To find the strain along [001] under uniaxial stress that brings the mean nearest-neighbour distance of CsRbTeI6 (F-43m) to 3.1809 Å (within 0.0004 Å), I ran a series of PBEsol calculations in VASP. My runs are limited to 0, +1.5, +3 and +4.5 %, with nothing in between.

First I tried 0 %. That gives 3.1871 Å. With the first run placed at one end of the range of settings and its result too high, all remaining candidates lie on a single side. Among them, +1.5 % comes next, and it gives 3.1837 Å. A straight line through the last two runs reaches the target at about +2.7 %. The nearest setting I can use is +3 %, which gives 3.1807 Å. That falls inside the tolerance, and the search took three runs in total.

If it helps, all the runs mentioned above are collected below, oldest first.

```
strain (%)  mean nearest-neighbour distance (Å)
0                                        3.1871
1.5                                      3.1837
3                                        3.1807
```